To find where the lattice parameter c of Al2Ga2SbAs3 (Fmm2) comes to 11.22 Å, within 0.01 Å, we vary the pressure and calculate each setting with GFN1-xTB in tblite 0.8.0. We can compute the crystal only at 0, 1, 2, 3 and 4 GPa.

We start at 0 GPa and obtain 11.45 Å. The current value is too high. It is known that pressure usually shortens the lattice parameters, so the search shifts to 1 GPa and finds 11.39 Å.

A linear estimate from the last two results points to about 3.8 GPa. We run the closest setting, 4 GPa, and get 11.22 Å. This result lies close enough to the target of 11.22 Å, and the search ends after three runs.